The question now is which of 10 crystals of three elements has an effective electron mass of 0.28 mₑ, to within 0.01 mₑ. I calculate the effective electron mass with PBE+D3 in CP2K 2026.2, one candidate at a time. The geometries used here come from an earlier relaxation with PBE+D3(BJ), which is a different method.

Here is the minimum direct gap of each candidate, as found in earlier calculations.

| candidate | structure | minimum direct gap (eV) |
|---|---|---|
| Hg2GeO4 | Fddd | 0.907 |
| GaIn3Se4 | Pm | 0.330 |
| CdPb3O4 | P4mm | 1.568 |
| Sn4Se7S | Pm | 0.549 |
| ZnSnO2 | P4mm | 1.033 |
| ZnSn2O3 | P2_1/m | 0.872 |
| InClO | Pmmn | 2.600 |
| Rb5PBr2 | P4/mmm | 0.642 |
| Ag2SO4 | Fddd | 1.442 |
| Rb5PCl2 | P4/mmm | 0.539 |

For crystals of three elements, I know from earlier results that the effective electron mass mostly rises with the minimum direct gap. Where I need a larger effective electron mass, I pick a candidate whose minimum direct gap is larger.

1. Starting with ZnSn2O3, I get 0.34 mₑ.
2. That is too high, so I turn to a crystal with a smaller minimum direct gap: Sn4Se7S, at 0.549 eV. It gives 0.28 mₑ.

The result lies within the tolerance of the target, which makes this the crystal I wanted.